I wanted to find the pressure at which Ni (bcc) had a density of 9.55 g/cm³, to within 0.02 g/cm³, and ran PET-MAD-S 1.6 calculations in UPET to find it. The calculations could only be run at 0, 2.5, 5 and 10 GPa.

My first run was at 0 GPa. It gave 9.35 g/cm³. Since pressure raises the density and the current value was too low, the next run went to 5 GPa. That run gave 9.56 g/cm³.

That was within the tolerance of the target, so the search stopped there. Between the runs, an interpolation put the exact value of 9.55 g/cm³ at around 4.76 GPa.